We look for a longitudinal speed of sound of 4.75 km/s, to within 0.10 km/s, among 10 crystals of space group Pmm2, calculating the candidates one by one with PBEsol in VASP 6.6.1.

For each candidate, the volume per atom is available from previous calculations and is listed below.

| candidate | volume per atom (Å³) |
|---|---|
| Al2In2As3P | 24.697 |
| PtIrW2 | 14.880 |
| In2AsP | 26.777 |
| InAgTeSe | 30.061 |
| Mg2Cd4Te5Se | 32.878 |
| Al3Ir | 14.355 |
| Ta2WMoC4 | 10.777 |
| In4SbAs3 | 29.776 |
| NiRu3 | 12.686 |
| GaInSbAs | 28.393 |

Within crystals of space group Pmm2, earlier results show the volumes per atom and longitudinal speeds of sound mostly moving in opposite directions, with a larger volume per atom usually meaning a lower longitudinal speed of sound. This is what guides our choice. The first candidate is In4SbAs3, and its longitudinal speed of sound comes out as 3.86 km/s. Since this falls short, the next candidate should have a smaller volume per atom. We take Al2In2As3P, with 24.697 Å³, and get 4.96 km/s. A linear estimate from the last two results places the target near a volume per atom of 25.667 Å³. The closest remaining candidate is In2AsP, at 26.777 Å³, which gives 4.35 km/s. After three runs, the search stops without finding the crystal. The rule behind the search places its volume per atom between 24.697 Å³ and 26.777 Å³, and no candidate left untried has a value there. The nearest we came was Al2In2As3P, with 4.96 km/s.